The task is to find the share of Sc replaced by Y at which Sc2AlN3 (Immm) has a lattice parameter c of 9.741 Å, within 0.030 Å. The calculations are carried out with PBE in the unnamed code. The set of available settings is limited to 0, 25, 50, 75 and 100 %.

A first run at 0 % yields 9.227 Å. At the extreme setting the value is too low. With no setting further out to try, the search has to continue on the opposite side, and 25 % is the next candidate. Its result is 9.384 Å. From a straight line through the two most recent points, the target lies near 82 %. At 75 %, the nearest available setting, the result is 9.661 Å. A linear estimate from the last two runs puts the target at about 89 %. The nearest setting we can use is 100 %, giving 9.797 Å. Between 75 % and 100 % the result passes through 9.741 Å, but neither setting gives a value within the tolerance. The nearer one is 100 %, with 9.797 Å. On a straight line between the two results, the target would sit at approximately 90 %.